Which of 10 crystals of three elements has an electronic permittivity of 8.464, within 0.200, is examined here with PBE in the unnamed plane-wave code, the electronic permittivity being calculated for one candidate at a time. Values of the minimum direct gap are available from earlier calculations for all candidates and are collected in the table below.

| candidate | structure | minimum direct gap (eV) |
|---|---|---|
| Na3SI | R3m | 2.5 |
| MgCdS2 | P3m1 | 1.9 |
| YGaN2 | P-4m2 | 1.7 |
| Sc2AlN3 | R3 | 2.3 |
| Al4AsP3 | Amm2 | 1.5 |
| LiHF2 | R-3m | 8.3 |
| BaClF | P4/nmm | 5.4 |
| SrTiO3 | I4/mcm | 1.9 |
| SrMgH4 | Cmc2_1 | 3.3 |
| MgGeP2 | Pna2_1 | 1.6 |

Among crystals of three elements, a larger minimum direct gap has been found in earlier results to go mostly with a lower electronic permittivity, and the selection was guided accordingly. Calculation of LiHF2 as the first candidate yields 1.898. This result is too low, so a crystal with a smaller minimum direct gap is taken next: Sc2AlN3, with a minimum direct gap of 2.3 eV. It gives 6.489. To raise the result, a crystal with a smaller minimum direct gap is selected: Al4AsP3 (1.5 eV). Its calculation yields 8.432. The target of 8.464 is reached within the tolerance, and the search was completed after three runs with this crystal.